Suppose we need the minimum direct gap of BiSbTe3 (single layer) to be 1.036 eV, within 0.005 eV. Calculations with WC in GPAW tell us which biaxial strain in its plane achieves this. All structures were first relaxed with PBEsol and then used as they were. Calculations are available only at the following settings: 0, +0.75, +1.5 and +3 %.

We begin at +1.5 % and obtain 0.985 eV.

That falls short of the target. To learn which direction helps, we make a second run at 0 %, which gives 1.037 eV.

This is within the tolerance, so the search ends here after two runs.